# Target density among crystals of two elements

This search goes through 14 crystals of two elements to find a density of 2.4 g/cm³ within 0.3 g/cm³. The calculations use PET-OMat-S+D3(BJ) in UPET, one candidate at a time. For all candidates, the mean atomic mass is known in advance, as listed below.

```
candidate,structure,mean atomic mass (u)
CF4,C2/c,17.60
HgO,P3_221,108.29
SiS2,P4_2/nmc,30.74
Ge3N4,P31c,39.13
Ga2Te3,Cc,104.45
SiO2,I4_1/amd,20.03
SiGe3,P3m1,61.49
GaSe,C2/m,74.35
IrBi2,P2_1/c,203.39
AlSe,P6_3mc,52.98
HfCl4,P2/c,64.06
CsI,CsCl type,129.91
Te2C,rutile,89.07
SnC,P6_3mc,65.36
```

Among crystals of two elements, a higher mean atomic mass mostly goes with a higher density. This is known from earlier results. We use it to choose the next candidate.

The first calculation, for GaSe, gives 5.1 g/cm³. This result is too high, so the next candidate should have a lower mean atomic mass. It is SiS2, with a mean atomic mass of 30.74 u, and gives 2.5 g/cm³. The crystal therefore meets the target. No further candidates were examined.